This section looks for the biaxial strain in the (001) plane that gives ReMo3Se4S4 (Pm) an in-plane stress of 2.24 GPa, allowing a tolerance of 0.50 GPa. The calculations were carried out with PBE+D3(BJ) in VASP 6.6.1. Because the available runs cover just -2.4, -1.2, +1.2 and +2.4 %, the question can only be answered to the resolution of these settings.

A first run was made at -1.2 %, and the result is -2.59 GPa. It is known that more stretching needs more tensile stress. As the result up to this point was too low, this pointed towards +2.4 %, which gave 4.30 GPa.

A linear estimate based on the last two runs gives about +1.3 %. The nearest available setting is +1.2 %, and there the result is 2.31 GPa. This is within the tolerance, so the search ended here.